# Screening films with (001) faces for a wanted electron affinity

Question: which of 11 films with (001) faces has an electron affinity of 5.4 eV, within 0.2 eV? The electron affinity is calculated for one candidate at a time, with revPBE in GPAW 26.7.0. All calculations start from structures relaxed with PBE. From previous calculations, the band gap of each candidate is listed below.

```
candidate	crystal structure	film	band gap (eV)
BaF2(001)	Pnma	16.0 Å	5.7
SnSe2(001)	Fd-3m	11.1 Å	0.3
GeO2(001)	P4_12_12	9.1 Å	2.2
SrMgS2(001)	–	12 Å, Mg at the surface	1.9
BaSrS2(001)	–	12 Å, Ba at the surface	2.3
HfTiO4(001)	P2/c	7.7 Å	2.2
GeSnO4(001)	P2_1/c	5.1 Å	1.1
SrPbS2(001)	–	12 Å, Pb at the surface	1.5
SrS(001)	–	12 Å, Sr at the surface	2.7
CoSbS(001)	P2_13	8.8 Å	0.2
MgSiO3(001)	C2/c	5.0 Å	3.2
```

Guide for the choice: in earlier results for films with (001) faces, a larger band gap mostly comes with a smaller electron affinity. Run 1 is MgSiO3(001). Result: 2.4 eV. To bring the value up, SnSe2(001) is chosen (band gap 0.3 eV, smaller). Result: 5.3 eV. This crystal fits the target, and the search ends after two runs.